At which share of Te replaced by Se does the mean nearest-neighbour distance of TiSn3Te4S4 (R3m) come to 2.6114 Å, within 0.0040 Å? This is determined here by calculations with PBEsol, carried out in GPAW 26.7.0. Runs can be performed at 0, 25, 50, 75 and 100 %, and at no settings in between.

The first run, at 50 %, gives 2.5673 Å.
The value is below the target. Since one run alone does not indicate the direction, a second calculation follows at 0 %, yielding 2.6108 Å.
This meets the target of 2.6114 Å within the tolerance, so the search stops after two runs.